This report tracks a search among 11 crystals that contain fluorine for a density of 4.11 g/cm³ within 0.10 g/cm³, using SevenNet-0+D3(BJ) in SevenNet 0.13.0, one candidate per run.

The candidates and their known mean atomic masses are listed below.

| candidate | structure | mean atomic mass (u) |
|---|---|---|
| CsSbF6 | R-3 | 46 |
| BaSrF4 | Imma | 50 |
| Cd2HgF6 | C2/m | 60 |
| NaCdCO3F | P-6m2 | 31 |
| CsRbBi2F8 | P2/m | 66 |
| BaCaF4 | R-3m | 42 |
| AlAuF4 | Cmmm | 50 |
| KCaCO3F | P-6m2 | 23 |
| SbI3Cl2F6 | P-1 | 57 |
| BaSrF4 | R-3m | 50 |
| RbBF4 | Cmcm | 29 |

For crystals that contain fluorine, earlier results link a higher mean atomic mass mostly to a higher density. The next candidate is chosen accordingly.

1. We start with Cd2HgF6. Its density comes out as 7.20 g/cm³.
2. Too high. We move to a lower mean atomic mass and take RbBF4 (29 u), which gives 2.65 g/cm³.
3. A linear estimate from the last two results places the target near a mean atomic mass of 39 u. The closest remaining candidate is BaCaF4, at 42 u, which gives 4.12 g/cm³.

The target of 4.11 g/cm³ is met, and the search ends with this crystal.